On the strain along [001] under uniaxial stress required for a given volume per atom of Cd2SeS (P4/mmm)

The aim is to find the strain along [001] under uniaxial stress at which the volume per atom of Cd2SeS (P4/mmm) equals 22.234 Å³, within a tolerance of 0.020 Å³. The calculations use MACE-MPA-0 in MACE. The set of settings at which calculations were possible is limited to -1.6, -0.8, 0, +0.8 and +1.6 %.

Calculated at 0 %, the value is 22.298 Å³.

Given that the present result is too high, and given that stretching a crystal usually gives it more volume, the appropriate next setting is -0.8 %. It gives 22.224 Å³.

This lies within the tolerance around the target of 22.234 Å³, and the search ends after two runs.